## Selecting a crystal with a set substitution energy from silicon-doped crystals

The search covers 14 silicon-doped crystals and looks for a substitution energy of 1.4 eV within 0.2 eV. Each candidate is calculated in turn with PBE in the unnamed code.

The change in volume per atom of every candidate is known from earlier calculations and is listed below.

```
candidate   crystal structure                                                                defect  change in volume (%)
AlGa2AsP2                P3m1                                            Si-doped, cell of 24 atoms                  -0.2
ScGa2N3                P6_3mc                                            Si-doped, cell of 48 atoms                   2.8
NbAl10Mo                  R-3                                            Si-doped, cell of 48 atoms                  -0.4
YbBiSb                   Amm2                                            Si-doped, cell of 36 atoms                  -0.9
Mg2As2O7                 C2/m                                            Si-doped, cell of 33 atoms                  -1.1
GaInP2                 Pmn2_1  Si-doped, −2.25% biaxial strain in the (001) plane, cell of 32 atoms                   0.0
SrAuAs                   Cmcm   Si-doped, +3% biaxial strain in the (10-10) plane, cell of 24 atoms                  -1.0
GaAs                NiAs type                                            Si-doped, cell of 36 atoms                  -0.4
Ti9WGe6                  Amm2                                            Si-doped, cell of 32 atoms                  -0.4
AlIr                     P3m1    Si-doped, −3% biaxial strain in the (0001) plane, cell of 32 atoms                  -0.2
Mg6BiSbAs2               Fmm2                                            Si-doped, cell of 50 atoms                  -0.2
CeCu2Ge2               I4/mmm                                            Si-doped, cell of 25 atoms                  -0.8
YSc5In2N8                 R3m                                            Si-doped, cell of 48 atoms                   4.4
AlGa5N6                    Cm                                            Si-doped, cell of 48 atoms                   0.0
```

For silicon-doped crystals, the substitution energy is mostly higher where the change in volume per atom is larger, according to earlier results. The next candidate is chosen on this basis.

Si-doped YSc5In2N8 comes first and gives 4.8 eV. This is too high, so the next candidate has a smaller change in volume per atom: Si-doped ScGa2N3, with 2.8 %. It gives 3.7 eV. Too high. A candidate with a smaller change in volume per atom is next, Si-doped GaInP2 (0.0 %), which gives 1.4 eV. This is the crystal being looked for. The search ends after three runs.